### Crystals that contain titanium: selection by elastic constant C11

Target: an elastic constant C11 of 339.93 GPa, within 10.00 GPa, among 11 crystals that contain titanium. Each candidate is calculated separately with PET-OMat-S in UPET. Earlier calculations give the following values of the formation energy for the candidates.

```
candidate,structure,formation energy (eV/atom)
Ti4NbN5,I4/m,-1.61
TiCo6Si3Pb3,P3m1,0.06
TiAl2Ag,I-4m2,-0.17
Ti2AlMoC2,P6_3mc,-0.67
HfTiC2,P6_3mc,-0.40
Ti5Al4Cu,P4/mmm,-0.35
HfTiGe,R3m,-0.14
TiCo2W,P4/mmm,-0.12
Ti5C2N3,I4/mmm,-1.45
Ti3Cr2MoN6,P-6,-0.87
Ti2InW,P4/mmm,-0.18
```

For crystals that contain titanium, earlier results indicate that the elastic constant C11 is mostly lower when the formation energy is higher. This is used to select candidates.

Starting with Ti3Cr2MoN6 gives 400.95 GPa. Since the result exceeds the target, the search turns to Ti2AlMoC2, whose formation energy is higher, at −0.67 eV/atom. Its result is 335.34 GPa. This crystal satisfies the tolerance for the target value 339.93 GPa, which ends the search after two runs.